This section determines the pressure at which the lattice parameter c of ZnCdAsCl (R3m) equals 19.85 Å to within 0.04 Å, using PET-OMAD-S calculations in UPET 0.3.1. Within the present scheme, calculations are possible exclusively at 0, 0.5, 1, 1.5 and 2 GPa.

At 0 GPa, the first calculation yields 20.64 Å. The current value is too high. It is known that pressure usually shortens the lattice parameters. The search therefore moves to 0.5 GPa, which yields 20.37 Å.

A straight line through the last two runs reaches the target at about 1.46 GPa. The nearest available setting, 1.5 GPa, gives 19.99 Å. The straight line through the two most recent results meets the target at roughly 1.87 GPa. At 2 GPa, the nearest setting that can be used, the calculation gives 19.83 Å. This value meets the target of 19.85 Å within the tolerance, and no further run is needed.